### Search for the biaxial strain in the (0001) plane that gives ZrN (NiAs type) a target volume per atom

The question is at which biaxial strain in the (0001) plane the volume per atom of ZrN (NiAs type) reaches 12.310 Å³, within 0.050 Å³. Calculations with PET-OMAD-S in UPET answer it. Runs are possible only at the following settings: -3, -1.5, 0, +1.5 and +3 %.

Run 1: +1.5 %. Result: 12.009 Å³. Status: the value is too low. Known relation: stretching a crystal usually gives it more volume. Next setting: +3 %. Result: 12.308 Å³. The tolerance is met. The search concludes with two runs in total.